The ionisation energy of films with (001) faces that contain germanium and a search for a chosen value

Among 8 films with (001) faces that contain germanium, I searched for the one whose ionisation energy is 5.35 eV, with a tolerance of 0.10 eV. I calculated the ionisation energy for each candidate in turn using HSE06@PBE in GPAW 26.7.0. The atomic positions and cell shapes come from a relaxation that I had done before with PBEsol.

For each candidate, the band gap is known from earlier calculations, as shown in the following table.

\begin{tabular}{lrrr}
\hline
candidate & crystal structure & film & band gap (eV) \\
\hline
SiGeN2O(001) & P2\_1 & 19.2 Å & 4.274 \\
MgGeO3(001) & C2/c & 7.6 Å & 3.680 \\
SiGe(001) & C2/c & 8.3 Å, H-capped & 2.069 \\
Hf3Ge2O10(001) & – & 8 Å, Ge at the surface & 4.328 \\
HfGeO4(001) & I4\_1/a & 7.8 Å & 5.552 \\
Ge2PbSe3(001) & – & 9 Å, Ge at the surface & 1.085 \\
ZrGeO4(001) & I4\_1/a & 5.3 Å & 5.472 \\
Si3GeO8(001) & Immm & 9.1 Å & 4.094 \\
\hline
\end{tabular}

For films with (001) faces that contain germanium, earlier results suggest that the ionisation energy is mostly higher when the band gap is larger. I used this rule to pick candidates.

I started with ZrGeO4(001), which gave 8.72 eV.

Since the result was above the target, I moved to a smaller band gap and tried SiGe(001) (2.069 eV), which gave 5.31 eV.

So this is the crystal I was searching for, and I stopped at this point.